We want to know at which pressure the band gap of O (C2/m) reaches 0.907 eV, within 0.020 eV. We answer this with PBEsol+D3(BJ) calculations in SIESTA. Runs are available at 0, 1.5, 3, 4.5 and 6 GPa and at no other settings.

At 0 GPa, the starting point, the calculation yields 1.186 eV. With the first run at a limit of the range and its value too high, the remaining choices all lie on one side. The run at 1.5 GPa yields 1.028 eV. A straight line through the last two runs reaches the target at about 2.6 GPa. The nearest available setting is 3 GPa, which gives 0.915 eV. With this result inside the tolerance, we stop after three runs.